# Searching crystals of space group P4/mmm that contain gallium for a target Fermi velocity

To find which of 10 crystals of space group P4/mmm that contain gallium reaches a Fermi velocity of 4.08 ×10⁵ m/s within 0.20 ×10⁵ m/s, calculations with r2SCAN in GPAW are made candidate by candidate. The crystal structures had been relaxed with PBE before these calculations. The table below lists the mean atomic mass, already known, for each candidate.

```
candidate  mean atomic mass (u)
GaTlSeS                    96.3
AlGaCo2                    53.6
Ga2Pt                     111.5
Ga2Fe                      65.1
TaGa                      125.3
Ga2Co                      66.1
TiGa                       58.8
GaSb                       95.7
TiZnGa2                    63.2
Ti2AlGa                    48.1
```

Since earlier results for crystals of space group P4/mmm that contain gallium show a higher mean atomic mass mostly going with a higher Fermi velocity, the candidates are chosen accordingly.

1. To begin with, Ga2Fe is calculated and yields 6.54 ×10⁵ m/s.
2. That is too high, so a crystal with a lower mean atomic mass comes next: Ti2AlGa, whose mean atomic mass is 48.1 u. It gives 4.02 ×10⁵ m/s.

Since this is within the tolerance of the target value, this crystal is the one that was looked for, found after two runs.